This search goes through 14 crystals that contain silicon to find one with a minimum direct gap of 3.1 eV, within 0.2 eV. The minimum direct gap is calculated for one candidate at a time, using PBE in VASP. The table below lists the volume per atom for each candidate, as found in earlier calculations.

```
candidate         volume per atom (Å³)
HfSiGe2O8 (P3)                    19.9
K2CdSiSe4 (I-4)                   31.2
SiPSe3 (P2_1/c)                   27.0
Si2GeSn3S12 (P1)                  26.2
ZrSi3O8 (C222)                    10.2
Lu2HfSiO7 (Cm)                    14.4
SrCaSi (Pnma)                     30.4
Zr5SiN8 (I-4)                     13.6
MgSiO3 (P2_1/c)                   10.8
Li2MgSi2O6 (R-3)                  10.5
HfSi4C5 (Cm)                      11.5
Si7Sn (Pmm2)                      22.1
ZrSiN2O (P2_1)                    16.1
SiO2 (I4_1/amd)                    8.8
```

The choice is guided by a trend seen in earlier results for crystals that contain silicon: the ones with a larger volume per atom mostly have a smaller minimum direct gap.

We start with ZrSi3O8, which gives 4.5 eV.

The result is above the target, so we move to a larger volume per atom and try ZrSiN2O, at 16.1 Å³. It gives 3.2 eV.

So this crystal matches within the tolerance, and the search stops here.